Finding a match in bulk modulus among crystals of three elements

Here's a search through 11 crystals of three elements for a bulk modulus of 52.50 GPa (tolerance 2.00 GPa). Each bulk modulus is a PET-MAD-S 1.6+D3(BJ) calculation in UPET, done one candidate at a time. These are the volume per atom values from earlier calculations, one per candidate:

| candidate | structure | volume per atom (Å³) |
|---|---|---|
| CaCdI4 | P2/m | 37.610 |
| In7Sb4P3 | R3m | 30.317 |
| MoSeS | P-3m1 | 19.249 |
| Zn7Se2S5 | I-4m2 | 20.124 |
| Mg5Te4S | I-4m2 | 30.608 |
| AlGa2Sb3 | I-4m2 | 28.640 |
| Al2AsP | R3m | 21.380 |
| BiSbBr6 | C2 | 34.237 |
| KAgTe | P4/nmm | 29.319 |
| MgZn6Se7 | R3m | 22.805 |
| GeBiTe3 | P-31m | 33.270 |

Earlier results for crystals of three elements show that a larger volume per atom mostly goes with a lower bulk modulus, so that's a useful guide for picking the next candidate.

I started with CaCdI4, which gives 14.76 GPa. Too low means going to a smaller volume per atom. For AlGa2Sb3 (volume per atom 28.640 Å³) the result is 51.69 GPa. This one meets the target of 52.50 GPa, so the search ends here after two runs.